Worked example: choosing among films with (001) faces by electron affinity

Using PBE calculations in CP2K 2026.2, one crystal at a time, we look among 11 films with (001) faces for an electron affinity of 4.685 eV, within 0.100 eV. The crystal structures used here had been relaxed beforehand with another method, PBEsol.

We start from what earlier calculations have already established, namely the band gap of each candidate, given in the table that follows.

```
candidate     crystal structure                     film  band gap (eV)
Ag2CO3(001)              P2_1/m                   14.8 Å          0.856
AgP2(001)                P2_1/c                   14.2 Å          0.270
MgHf2O5(001)               Cmcm                   15.5 Å          3.808
AlGaO3(001)                C2/m                    5.6 Å          2.145
SrHfO3(001)                Pnma                    5.7 Å          3.241
ZrTiO4(001)                C2/m                   14.5 Å          2.866
ZnSn2O5(001)               Cmcm                   10.3 Å          0.785
SrMgS2(001)                   –  10 Å, Sr at the surface          2.155
HfTiO4(001)                P2_1                   10.1 Å          2.653
MgZnO2(001)                   –  11 Å, Zn at the surface          1.420
TiWO4(001)               P2_1/c                    9.8 Å          0.165
```

Earlier results for films with (001) faces show that band gap and electron affinity mostly move in opposite directions, so that a larger band gap tends to go with a smaller value of electron affinity. We use this to guide the choice among the candidates.

1. First we calculate MgHf2O5(001) and obtain an electron affinity of 1.640 eV.
2. The value lies below the target, so the next candidate should have a smaller band gap. We take MgZnO2(001), with 1.420 eV, and obtain 3.039 eV.
3. Since the result is too low, we choose TiWO4(001), whose band gap of 0.165 eV is smaller. The calculation gives 4.598 eV.

With this result the search ends, since the crystal matches the target of 4.685 eV.